**Dependence of the basal-plane Drude plasma energy of ZrTe2 (CdI2 type) on pressure**

A target basal-plane Drude plasma energy of 4.0 eV for ZrTe2 (CdI2 type), within 0.1 eV, is approached by varying the pressure, with each run computed using PBE+D3(BJ) in VASP 6.6.1. Calculations were restricted to 0, 2, 4 and 6 GPa.

At 0 GPa, a value of 3.6 eV is obtained.

The value from the first run at an extreme setting was found to be too low, which left settings on one side only. 2 GPa was taken next and gave 4.0 eV.

The result falls within the tolerance, and the search was terminated at this point.